The question is at which biaxial strain in the (10-10) plane the lattice thermal conductivity at 300 K of BN (wurtzite) reaches 690.1 W/(m K). A tolerance of 10.0 W/(m K) is allowed. Calculations with PBEsol in Quantum ESPRESSO answer it. The search is limited to the settings -2, -1, 0, +1 and +2 %.

At -2 %, the first run yields 844.9 W/(m K).

An extreme setting was tried first. The value there is too high. Only one direction is left open. Setting 0 % is run next. It yields 692.8 W/(m K). This matches the target of 690.1 W/(m K) within the tolerance. The search ends after two runs.